At what share of Cl replaced by Br does the band gap of CsPbCl3 (cubic perovskite) come to 2.405 eV, within 0.020 eV? Calculations with r2SCAN+D3(BJ) in VASP answer this. Results are available solely for 0, 33.3, 66.7 and 100 %.

The search starts at 100 %, with 1.986 eV. A value below the target at the outermost setting leaves settings on one side only. The next, 66.7 %, yields 2.026 eV. Continuing in the same direction to 33.3 % gives 2.073 eV. Going further in the same direction, the run at 0 % gives 2.402 eV. As this lies within the tolerance, no further runs are needed. The search took four runs.